# Setting the maximum zone-centre phonon frequency without LO shift of TaAlPb2O6 (P4/mmm) by means of biaxial strain in the (001) plane

Runs with PBE in VASP are used to find the biaxial strain in the (001) plane at which TaAlPb2O6 (P4/mmm) reaches a maximum zone-centre phonon frequency without LO shift of 721 cm⁻¹. A deviation of up to 2 cm⁻¹ is accepted. Calculations are available only at -1, -0.5, 0, +0.5 and +1 %.

At 0 %, the first run gives 702 cm⁻¹.
This is below the target. A second point is needed to see the trend. At +0.5 % the value is 712 cm⁻¹.
The last two runs define a straight line. It meets the target at about +0.95 %. The next run is at +1 %, the nearest available setting, and gives 721 cm⁻¹.
The target of 721 cm⁻¹ is reached within the tolerance. The search ends after three runs.